This search looks for a crystal among 12 crystals that contain potassium whose effective electron mass comes to 0.45 mₑ, to within 0.02 mₑ. Each is calculated in turn with PBE in FLEUR MaX-R8.1. These calculations start from structures relaxed with r2SCAN. Band gap of the candidates, from earlier calculations:

| candidate | band gap (eV) |
|---|---|
| K3NaH4 (Pmmm) | 2.854 |
| KAgBr2 (P-3m1) | 2.262 |
| KBr (rock salt) | 4.425 |
| RbKH2 (P4/mmm) | 2.843 |
| KF (rock salt) | 6.258 |
| KI (CsCl type) | 3.328 |
| KTlAg6Se4 (Cm) | 0.380 |
| K2S (antifluorite) | 2.377 |
| K3Sb (Fm-3m) | 0.798 |
| K2Te (antifluorite) | 2.179 |
| KCl (rock salt) | 5.194 |
| K3Sb (P6_3/mmc) | 0.436 |

For crystals that contain potassium, a larger band gap has mostly gone with a larger effective electron mass in earlier results. That trend steers the selection.

First candidate: K2Te. Effective electron mass: 0.30 mₑ. This lies below the target. A crystal with a larger band gap is tried next: KBr, at 4.425 eV. The result is 0.38 mₑ. The result is below target, so KCl, with a larger band gap of 5.194 eV, is next. It gives 0.45 mₑ. That matches the target of 0.45 mₑ, so this crystal is the answer. Search closed after three runs.